## Search over pressure for a target lattice parameter a of Zr2HfTiO8 (Amm2)

For Zr2HfTiO8 (Amm2), the question is which pressure gives a lattice parameter a of 3.5113 Å within 0.0040 Å. Each run is a PBE calculation in VASP 6.6.1. The answer is limited to the computed settings, which are 0, 4, 8, 12 and 16 GPa.

The first run, at 0 GPa, gives 3.5690 Å. The value so far is too high. Since pressure usually shortens the lattice parameters, the next run uses 8 GPa, which gives 3.5281 Å. A linear estimate through the last two points gives about 11.3 GPa, so the next run is at 12 GPa. It yields 3.5109 Å. With this run the target of 3.5113 Å is reached within the tolerance, after three runs in all.

The table below gives every run in the order it was made.

| pressure (GPa) | a (Å) |
|---|---|
| 0 | 3.5690 |
| 8 | 3.5281 |
| 12 | 3.5109 |